For Si4Ge2SnC3 (R3m), the aim is a density of 4.500 g/cm³, within 0.009 g/cm³. The pressure is varied, and each setting is calculated with PET-OMat-S in UPET. Runs can be carried out at 0, 1.5, 3 and 4.5 GPa, and at no other setting.

The initial run is made at 0 GPa and gives 4.379 g/cm³. So far the value is too low. The relevant fact is that pressure raises the density. Accordingly, 1.5 GPa is tried next. Its result is 4.440 g/cm³. A straight line through the last two runs reaches the target at about 3.0 GPa. The nearest available setting is 3 GPa, which gives 4.497 g/cm³. This result is within the tolerance. No further run is needed.